The question is at which biaxial strain in the (0001) plane the minimum direct gap of BeO (wurtzite) reaches 9.40 eV, to within 0.02 eV. We answer it by calculation with HSE06@PBE in GPAW. Before these calculations, the structures had been relaxed with a different method, PBEsol. We should keep in mind that runs can only be made at the following settings: -1, -0.5, 0, +0.5 and +1 %.

We begin at 0 % and obtain 9.51 eV. The result lies above the target, and one run alone does not tell us the direction. At -0.5 % we get 9.62 eV.

From a linear estimate based on the last two runs, the target should lie near +0.50 %. The run at +0.5 %, as close as the settings allow, gives 9.39 eV. With this the target of 9.40 eV is reached within the tolerance, and the search ends after three runs.